Find the biaxial strain in the (001) plane for which the minimum direct gap of CsPbI3 (P4/mbm) is 1.62 eV, to within 0.01 eV. The minimum direct gap comes from PBE calculations in SIESTA 5.4.2. The available settings are -2, -1, 0, +1 and +2 %. There are no runs at any other setting.

The first run is at 0 % and gives 1.56 eV. That is too low, and one run does not tell us which way to go. So a second run at +2 %: it gives 1.67 eV.

On a straight line through the last two results, the target sits at about +1.1 %. At +1 %, the nearest setting, we get 1.62 eV. That is within the tolerance, so the search stops here.